Search over pressure for a prescribed lattice parameter c of AlGaO3 (R32)

At which pressure does AlGaO3 (R32) attain a lattice parameter c of 13.1618 Å, within a tolerance of 0.0080 Å? Calculations with PET-OMAD-S in UPET 0.3.1 are used to answer this. The set of admissible settings is restricted to 0, 2.5, 5 and 7.5 GPa.

The first run, at 0 GPa, gives 13.2201 Å. The present value is too high. As pressure usually shortens the lattice parameters, the appropriate next setting is 2.5 GPa. The calculation at this setting gives 13.1636 Å. As this lies within the tolerance, the search terminates here.